# A target maximum zone-centre phonon frequency without LO shift among crystals of space group P-6m2

Our search covers 13 crystals of space group P-6m2. The target is a maximum zone-centre phonon frequency without LO shift of 313 cm⁻¹ with a tolerance of 20 cm⁻¹. Each step is one calculation with MACE-MPA-0 in MACE 0.3.16.

We start from values found in earlier calculations. The following table gives the mean nearest-neighbour distance for each candidate.

```
candidate  mean nearest-neighbour distance (Å)
Al6CoPt                                 2.4601
YGaIn2O6                                2.1056
Ga2CdSnO6                               2.0424
Cu6PtRh                                 2.6056
BaSrGe2S6                               2.6176
Ta3Mn3Sn2                               2.8108
Mn4AlGaC2                               2.1205
NbCrMo2N4                               2.1509
CaPbP                                   3.0118
RuMo3N4                                 2.1466
GaAlN2                                  1.9232
ZnHgS2                                  2.4716
La2FeP2Se                               2.6036
```

For crystals of space group P-6m2, earlier results suggest a pattern. Where the mean nearest-neighbour distance is larger, the maximum zone-centre phonon frequency without LO shift is mostly lower. We let this guide the search. The search opens with Al6CoPt, whose maximum zone-centre phonon frequency without LO shift turns out to be 436 cm⁻¹. The value is above the target. We therefore choose BaSrGe2S6, which has a larger mean nearest-neighbour distance of 2.6176 Å, and obtain 303 cm⁻¹. That value is near enough to the target, and we stop here with this crystal.